Calculations with HSE06 in the unnamed code are used to find the biaxial strain in the (001) plane at which the volume per atom of AlFeCo2 (Heusler) equals 11.106 Å³ to within 0.020 Å³. Runs can only be made at the following settings: -3, -2, -1 and 0 %.

Run 1 at 0 %: 11.503 Å³. Status: the value is too high. It is known that stretching a crystal usually gives it more volume. Setting -1 % lies on the side this indicates, and its result is 11.364 Å³. By a linear estimate the target lies at about -2.9 %. The nearest setting, -3 %, is run next and gives 11.111 Å³. This is within tolerance of the target, and the search ends.